Search among films with (010) faces that contain selenium for a crystal with a given surface energy

Among 10 films with (010) faces that contain selenium, we look for one with a surface energy of 0.503 J/m² within 0.030 J/m², calculating candidates one at a time with LDA in GPAW 26.7.0.

The table lists the mean nearest-neighbour distance of each candidate from previous calculations.

<table>
<tr><th>candidate</th><th>crystal structure</th><th>film</th><th>mean nearest-neighbour distance (Å)</th></tr>
<tr><td>Sc2GeTe3Se(010)</td><td>Imm2</td><td>8.6 Å</td><td>2.670</td></tr>
<tr><td>BiSeI(010)</td><td>Pnma</td><td>4.2 Å</td><td>2.721</td></tr>
<tr><td>Bi3SbTe5Se(010)</td><td>Cm</td><td>8.6 Å</td><td>2.817</td></tr>
<tr><td>AuSe(010)</td><td>C2/m</td><td>3.7 Å</td><td>2.417</td></tr>
<tr><td>Pt2TeSeS2(010)</td><td>Cm</td><td>7.5 Å</td><td>2.379</td></tr>
<tr><td>ZnCd2SeS2(010)</td><td>Cm</td><td>8.0 Å</td><td>2.342</td></tr>
<tr><td>PdPtSe2S2(010)</td><td>P2_1/c</td><td>11.1 Å</td><td>2.274</td></tr>
<tr><td>Zn3SeS2(010)</td><td>Cc</td><td>17.2 Å</td><td>2.287</td></tr>
<tr><td>GeSe2(010)</td><td>Fdd2</td><td>21.3 Å</td><td>2.362</td></tr>
<tr><td>SiSe2O6(010)</td><td>P2_1/c</td><td>6.5 Å</td><td>1.758</td></tr>
</table>

Among films with (010) faces that contain selenium, a larger mean nearest-neighbour distance has mostly gone with a lower surface energy in earlier results. The choice is guided by this.

1. The search begins with SiSe2O6(010), with a surface energy of 1.165 J/m².
2. Being too high, the result calls for a larger mean nearest-neighbour distance. ZnCd2SeS2(010), with 2.342 Å, gives 0.492 J/m².

This is the crystal sought, and the search ends.